# Searching crystals of space group P-6m2 for a target Debye temperature

Among 9 crystals of space group P-6m2, I looked for one with a Debye temperature of 628.0 K, within 10.0 K. I calculated the Debye temperature with PBEsol in the unnamed code, one candidate at a time.

For reference, this table shows the volume per atom of each candidate from earlier calculations.

```
candidate,volume per atom (Å³)
LaPtSb,24.7
La2HSeSF,18.9
InCuAu2,17.0
ScCu2N2Cl,12.6
Zr3MoN4,11.2
Zr2TaNbN4,11.0
TaRh6Mo,14.0
Cu3Ag3Sn2,16.1
Ca3SiTe,29.2
```

I chose candidates using a trend from earlier results for crystals of space group P-6m2. Within this group, a larger volume per atom is mostly accompanied by a lower Debye temperature. The search began with Cu3Ag3Sn2, which gave a Debye temperature of 251.8 K. That is too low, so I moved to a crystal with a smaller volume per atom: Zr2TaNbN4, at 11.0 Å³. It gave 630.3 K. Zr2TaNbN4 gives 630.3 K, close enough to 628.0 K. In total I needed two runs.